At what strain along [100] under uniaxial stress does BaCu2O2 (I4_1/amd) attain a band gap of 1.340 eV, to within 0.006 eV? Calculations with LDA in GPAW 26.7.0 are used to answer this. Prior to these calculations, all structures were relaxed with r2SCAN. Calculations are available only at the following settings: -1, 0, +1 and +2 %.

At +1 %, the initial calculation yields 1.303 eV. The result lies below the target. To establish which way to proceed, the calculation is repeated at +2 %, with the result 1.268 eV. A straight line through the last two results reaches the target at about -0.1 %. The nearest available setting, 0 %, gives 1.341 eV. This value satisfies the tolerance, and the search therefore ends.